Using PBEsol in Quantum ESPRESSO, we determine at which pressure the phonon-limited electron mobility at 300 K of Na2S (antifluorite) comes to 97.7 cm²/(V s), within 3.0 cm²/(V s). Mobilities combine HSE06 bands (VASP) with GGA electron–phonon couplings (Quantum ESPRESSO). Calculations are available only at the following settings: 0, 1.5, 3 and 6 GPa.

At 0 GPa, the starting point, the result is 82.8 cm²/(V s). Run one used an extreme setting and fell short of the target. With only one direction left to try, 3 GPa came next and gave 108.9 cm²/(V s). Drawing a straight line through the last two points gives about 1.7 GPa for the target. The nearest setting we can use is 1.5 GPa. It gives 95.9 cm²/(V s). This is close enough to 97.7 cm²/(V s) to stop, after three runs in total.